Find the share of Ge replaced by Sn for which the band gap of Ge3N4 (P6_3/m) is 0.707 eV, to within 0.060 eV. The band gap comes from r2SCAN calculations in the unnamed plane-wave code. The available settings are 0, 33.3, 66.7, 83.3 and 100 %. There are no runs at any other setting.

At 0 %, the result is 2.667 eV. Too high at an extreme setting means the search can only move one way. The next run uses 66.7 % and returns 0.982 eV.

A linear estimate from the last two runs gives about 78 %. The closest available setting is 83.3 %, and it gives 0.693 eV. Inside the tolerance. The search finishes after three runs.